Wanted is the pressure at which the band gap of TiNiSi (half-Heusler) comes to 1.214 eV, give or take 0.007 eV. The answer comes from calculations with G0W0@PBE in VASP. Before these calculations, all crystal structures had been relaxed with PBEsol. Results can be obtained at 0, 5, 10 and 15 GPa only.

The first run is at 5 GPa and gives 1.171 eV. This is too low. One run does not show which way to go, so a second run follows at 10 GPa. It gives 1.201 eV. The value moved the right way but is still short of the target. Going on to 15 GPa gives 1.236 eV. Neither 10 GPa nor 15 GPa gives a result within the tolerance. They are neighbours, and 1.214 eV lies between their results. The nearest is 10 GPa, with 1.201 eV. A straight line between the two reaches the target at about 11.9 GPa.